The question is at what biaxial strain in the (0001) plane the in-plane stress of In2AsP (R3m) equals 2.4 GPa, give or take 0.3 GPa. Each run is a PBEsol calculation in GPAW. Only a fixed set of settings can be run here: -2, -1, +1 and +2 %.

We start at +1 % and get 1.2 GPa.

So far the result is too low. We know that more stretching needs more tensile stress. That points to +2 %, which gives 2.4 GPa.

Good enough. The search is finished.